Among 8 crystals of the CsCl type, the aim is to find one with a maximum atomic spin moment of 0.81 μB, within 0.10 μB, by calculating the maximum atomic spin moment with PBE in SIESTA 5.4.2 for one candidate after another. For each candidate, earlier calculations give the mean nearest-neighbour distance shown in the table.

| candidate | mean nearest-neighbour distance (Å) |
|---|---|
| FeRu | 2.5704 |
| MnAg | 2.7914 |
| MnRh | 2.6334 |
| AlFe | 2.4916 |
| NiPd | 2.5893 |
| MnAl | 2.5580 |
| FeNi | 2.4784 |
| AlCo | 2.4737 |

Since earlier results for crystals of the CsCl type show a larger mean nearest-neighbour distance mostly going with a larger maximum atomic spin moment, the candidates are chosen accordingly. Calculated first, AlCo gives 0.00 μB. With the result below the target, MnAl is chosen for its larger mean nearest-neighbour distance of 2.5580 Å. It gives 1.90 μB. Linear estimation from the last two results suggests a mean nearest-neighbour distance of about 2.5096 Å. Nearest among those left is AlFe, with 2.4916 Å, which gives 0.78 μB. The crystal thus meets the target within the tolerance, and the search ended.